Among 10 crystals that contain copper, we want one whose mean nearest-neighbour distance is 2.624 Å, within 0.020 Å. The mean nearest-neighbour distance comes from PET-MAD-S 1.6+D3(BJ) calculations in UPET, one crystal at a time.

Below is the mean atomic mass of each candidate. These values are already known.

```
candidate,structure,mean atomic mass (u)
Cu2HgSiS4,I-42m,60.5
BeCu2SiSeS3,Cm,42.4
CuCl,P4/nmm,49.5
LiCuBr2,P-4m2,57.6
YCuTe2,P3m1,101.9
GaCuW2O8,P2,52.4
CuAgBr2,P-4m2,82.8
Cu2AgPSe4,I-42m,72.7
Be2GaCuS4,I-42m,34.9
CuBiCl4,C2/m,69.1
```

We use a trend from earlier results. In crystals that contain copper, a higher mean atomic mass usually comes with a larger mean nearest-neighbour distance.

1. Candidate 1 is Cu2AgPSe4. We get a mean nearest-neighbour distance of 2.335 Å.
2. This falls short. We try YCuTe2, with a higher mean atomic mass of 101.9 u. It gives 2.692 Å.
3. The value is above the target. So the next crystal should have a lower mean atomic mass. CuAgBr2 has 82.8 u, and it gives 2.641 Å.

This value is close enough to 2.624 Å. We have found our crystal.